I tried to determine the biaxial strain in the (0001) plane at which VN (NiAs type) reaches a Fermi velocity of 2.909 ×10⁵ m/s, allowing a deviation of 0.030 ×10⁵ m/s. All runs were done with LDA in GPAW 26.7.0. Only -3, -2, -1 and 0 % could be used as settings in my runs.

The first calculation was at -2 %, and the result was 3.113 ×10⁵ m/s. With the value too high and only one point so far, I needed a second run to see the trend. At 0 % I got 2.780 ×10⁵ m/s. A linear estimate from the last two runs put the target at about -0.8 %. I could not use that value exactly, so I ran -1 % instead and obtained 2.911 ×10⁵ m/s. That is close enough to the target of 2.909 ×10⁵ m/s, and the search ended after three runs.